Which of 11 crystals of three elements has a Young's modulus of 69 GPa, within 10 GPa? The Young's modulus is calculated with PBEsol in Quantum ESPRESSO, one candidate at a time.

Known values of the volume per atom, from earlier calculations:

| candidate | structure | volume per atom (Å³) |
|---|---|---|
| YTlS2 | R-3m | 24.996 |
| TlCu2S2 | I4/mmm | 18.212 |
| VAlFe2 | Heusler | 11.201 |
| Mo6SiGe | Pm-3 | 14.538 |
| Si3PbO8 | Immm | 9.345 |
| Sc3TlN | Pm-3m | 17.212 |
| SnPb3Te4 | Pm-3m | 32.704 |
| NaAlSi | P4/nmm | 20.519 |
| PbAs2O6 | P-31m | 12.719 |
| NbNi2Rh | P4/mmm | 12.725 |
| CsRb2I3 | P-3m1 | 42.830 |

Earlier results for crystals of three elements suggest that a larger volume per atom usually comes with a lower Young's modulus. The search uses this.

1. Mo6SiGe comes first. Its Young's modulus is 345 GPa.
2. The result exceeds the target, so a crystal with a larger volume per atom follows. SnPb3Te4, with 32.704 Å³, gives 70 GPa.

This crystal meets the target of 69 GPa, and the search ends after two runs.